### Tuning the biaxial strain in the (100) plane to reach a chosen density in MgTaNbO6 (P-42_1m)

The goal is a density of 6.109 g/cm³ for MgTaNbO6 (P-42_1m), within 0.020 g/cm³. We look for the biaxial strain in the (100) plane that gives it. The runs use SevenNet-l3i5+D3(BJ) in SevenNet. Nothing between the listed points is computed. The available settings are -3, -1.5, 0, +1.5 and +3 %.

The search begins at 0 %, which gives 6.259 g/cm³.

The value came out too high. What we know is that stretching a crystal usually lowers its density. So +3 % is the sensible next step. It gives 6.110 g/cm³. That is close enough to the target. The search took two runs.